Finding the biaxial strain in the (001) plane that gives Cu3Ag3Sn2 (Pm) a chosen density

The aim is to find the biaxial strain in the (001) plane at which the density of Cu3Ag3Sn2 (Pm) reaches 9.81 g/cm³, within 0.01 g/cm³. Calculations with PBEsol in VASP 6.6.1 are used to answer this. At settings other than -3, -2, -1 and 0 %, no runs could be done.

The search begins at 0 %, and the result there is 9.71 g/cm³. Up to this point the value was too low. It is known that stretching a crystal usually lowers its density, so the search moved to −1 % and obtained 9.77 g/cm³. A linear estimate from the last two runs puts the target at about −1.7 %, so the next run is at −2 %, the nearest setting available. It gives 9.81 g/cm³. The difference from the target is within the tolerance, and the search was complete after three runs.